## Tuning the lattice parameter a of CdCN2 (R-3m) through the share of Cd replaced by Ga

To see where the lattice parameter a of CdCN2 (R-3m) comes to 3.5815 Å within 0.0040 Å, I varied the share of Cd replaced by Ga and calculated each case with PET-OMat-S in UPET 0.3.1. Runs are possible only at 0, 6.25, 12.5 and 25 %.

My first run, at 25 %, gave 3.5355 Å. The value from my first run was too low, and that run had used the last setting available in that direction. That left one side only, so I tried 6.25 % and got 3.5842 Å.

That falls within the tolerance, so I did not need further runs. It took two runs in all. Interpolating between the runs, exactly 3.5815 Å would be reached at about 7.29 %.